Among 10 crystals of space group Pm that contain nitrogen, we look for one whose formation energy equals -0.900 eV/atom to within 0.030 eV/atom. The formation energy is calculated with rVV10 in the unnamed plane-wave code, one candidate after another.

The table below gives the mean nearest-neighbour distance of every candidate, taken from earlier calculations.

```
candidate  mean nearest-neighbour distance (Å)
NbV2CN2                                  1.983
NbW2CN2                                  2.066
Na2C2SN2O                                1.547
Cu2C2SN2O                                1.421
Al4B4AsN7                                1.605
Au2C2SN2O                                1.464
Ta2NbCN2                                 2.109
Ag2C2SN2O                                1.485
Zr2NbCN2                                 2.209
Al4B4PN7                                 1.600
```

Within crystals of space group Pm that contain nitrogen, earlier results show that a lower formation energy is mostly found together with a larger mean nearest-neighbour distance, and we let this guide the choice.

For the first candidate, Au2C2SN2O, the formation energy comes to 0.050 eV/atom. Since the result is too high, Zr2NbCN2 comes next. Its mean nearest-neighbour distance of 2.209 Å is larger. The calculation gives -0.972 eV/atom. The straight line through the two most recent results reaches the target at a mean nearest-neighbour distance of about 2.157 Å. Choosing the nearest remaining crystal, Ta2NbCN2 with 2.109 Å, we find -0.891 eV/atom. With this result inside the tolerance, we have found the crystal we were looking for.